The minimum direct gap of 13 crystals that contain scandium is calculated one candidate at a time, with AM05 in SIESTA, until one comes within 0.100 eV of 3.458 eV. Values of formation energy from earlier calculations are available for all candidates and are given below.

| candidate | formation energy (eV/atom) |
|---|---|
| ScTaO4 (C2/m) | -3.262 |
| La2ScAlO6 (P-6m2) | -3.387 |
| Sc2SeO2 (I4/mmm) | -3.000 |
| ScAlN2 (P4/mmm) | -1.645 |
| CuScO2 (R-3m) | -2.374 |
| ScAlN2 (R-3m) | -1.779 |
| Sc2AlInN4 (I-4m2) | -1.287 |
| Sc2GeTe3Se (Imm2) | -0.912 |
| YScGaN3 (P3m1) | -1.426 |
| ScInCdO4 (R3m) | -2.114 |
| LaScNb2O8 (I-4) | -3.189 |
| Y2Sc2InN5 (R3m) | -1.611 |
| ScAl2In3N6 (P31m) | -0.767 |

The choice was guided by a trend found in earlier results for crystals that contain scandium: where the formation energy is higher, the minimum direct gap is mostly smaller. Starting with Y2Sc2InN5, the calculated value is 1.141 eV. The result lies below the target, so ScTaO4, whose formation energy is lower at -3.262 eV/atom, is calculated next. It yields 4.097 eV. From the last two results, a linear estimate gives a formation energy of roughly -2.905 eV/atom. The nearest remaining candidate, Sc2SeO2, has -3.000 eV/atom and gives 2.001 eV. The straight line through the two latest results indicates a formation energy of about -3.182 eV/atom. Among those left, LaScNb2O8, at -3.189 eV/atom, is nearest. It yields 3.448 eV. As the result lies within the tolerance, the search ended with this crystal.